Using SIESTA 5.4.2 and WC, a series of runs was performed on Si9Ge3N16 (P1) to locate the biaxial strain in the (100) plane at which its band gap equals 4.016 eV within 0.010 eV. Structural relaxation was carried out beforehand with PBE, and the resulting structures were used without further change. Results can be obtained at -1.5, -1, -0.5 and 0 %, but not at intermediate or further settings.

At 0 %, the initial calculation yields 3.801 eV.

The value from the first run, taken at an end of the range, was too low. Since the search cannot go further in that direction, it proceeds to -1 %, where the value is 4.011 eV. This result is close enough to the target, within the stated tolerance, and the search ends at this point.